Which of the 14 films with (0001) faces reaches a surface energy of 0.4 J/m², within 0.1 J/m², follows from calculations with PBE in GPAW, run for one candidate at a time. Earlier calculations give the mean nearest-neighbour distance of each candidate, as the following table lists.

| candidate | crystal structure | film | mean nearest-neighbour distance (Å) |
|---|---|---|---|
| LiAg2(0001) | P-3m1 | 6.8 Å | 2.7369 |
| Ni(0001) | hcp | 8.2 Å | 2.4726 |
| Fe3Ni2(0001) | R-3m | 12.3 Å | 2.3882 |
| In2S3(0001) | R-3c | 11.9 Å | 2.5838 |
| Pd2Rh(0001) | CdI2 type | 20.2 Å | 2.7368 |
| Al(0001) | P6_3/mmc | 16.5 Å | 2.8423 |
| Cu(0001) | P6_3/mmc | 4.2 Å | 2.5630 |
| FeCo2(0001) | P-3m1 | 18.5 Å | 2.4945 |
| K2O(0001) | P-3 | 9.1 Å | 2.6295 |
| TaSi2(0001) | P6_222 | 8.8 Å | 2.5977 |
| VSi2(0001) | P6_422 | 4.2 Å | 2.4547 |
| Te(0001) | P3_121 | 17.9 Å | 2.8533 |
| Al2Cu(0001) | CdI2 type | 12.4 Å | 2.6233 |
| Pt2Si3(0001) | P6_3/mmc | 12.1 Å | 2.4517 |

Earlier results for films with (0001) faces show that those with a larger mean nearest-neighbour distance mostly have a lower surface energy. This guides the choice of candidates.

Al(0001) comes first and gives 0.8 J/m². The result exceeds the target. The search moves to a larger mean nearest-neighbour distance and takes Te(0001) (2.8533 Å), which gives 0.4 J/m². This matches the target of 0.4 J/m², and the search ends after two runs.